Determination of the pressure at which Ge2Pb5C3 (P3m1) attains a prescribed lattice parameter c

The following question is considered: at which pressure is a lattice parameter c of 19.133 Å obtained for Ge2Pb5C3 (P3m1), within 0.020 Å? It is answered by calculations with rev-vdW-DF2 in VASP 6.6.1. The settings open to calculation are restricted to 0, 1.5, 3 and 4.5 GPa.

The starting point is 0 GPa, for which 19.515 Å is found.

Because the current result is too high and pressure usually shortens the lattice parameters, the search proceeds to 1.5 GPa. The value found there is 19.361 Å.

The change was in the right sense but insufficient. A run further on, at 3 GPa, follows and yields 19.240 Å.

A straight line drawn through the last two points meets the target at about 4.3 GPa. The next run is carried out at the nearest available setting, 4.5 GPa, with the result 19.138 Å.

The deviation from the target of 19.133 Å is within the tolerance, so the search stops here, after four runs in all.

The runs described above are listed in the table below in the order in which they were carried out.

<table>
<tr><th>pressure (GPa)</th><th>c (Å)</th></tr>
<tr><td>0</td><td>19.515</td></tr>
<tr><td>1.5</td><td>19.361</td></tr>
<tr><td>3</td><td>19.240</td></tr>
<tr><td>4.5</td><td>19.138</td></tr>
</table>